On the share of Hg replaced by Mg required for a given volume per atom of CdHgTeS (P3m1)

For CdHgTeS (P3m1), the share of Hg replaced by Mg is sought at which the volume per atom equals 30.389 Å³ within a tolerance of 0.070 Å³. The calculations are done with r2SCAN in VASP. Calculations can be carried out only at the following settings: 0, 16.7, 50, 83.3 and 100 %.

At 83.3 %, the first calculation yields 29.345 Å³. The result lies below the target, and one run alone does not indicate the direction of change. A second run at 16.7 % gives 30.232 Å³.

A linear estimate from the last two results places the target at about 5 %. The closest setting available, 0 %, gives 30.407 Å³. This is within the tolerance, and the search ends here.